At which share of Sb replaced by As does the mean nearest-neighbour distance of AlGaIn2Sb4 (Cm) come to 2.530 Å, within 0.009 Å? This is determined with PET-OMAD-S in UPET 0.3.1. Computations were restricted to 0, 25, 50, 75 and 100 %.

The calculation at 100 % comes first and gives 2.502 Å. The first run used an extreme setting and gave a value below the target, so only settings on one side remain. The next is 50 %, which gives 2.569 Å. A straight line through the last two runs reaches the target at about 79 %. The nearest available setting, 75 %, gives 2.547 Å. The search ends without a match: 75 % and 100 % are adjacent settings whose results bracket 2.530 Å, but both lie outside the tolerance. 75 % comes closest, at 2.547 Å, and a straight line between the two results meets the target near 84 %.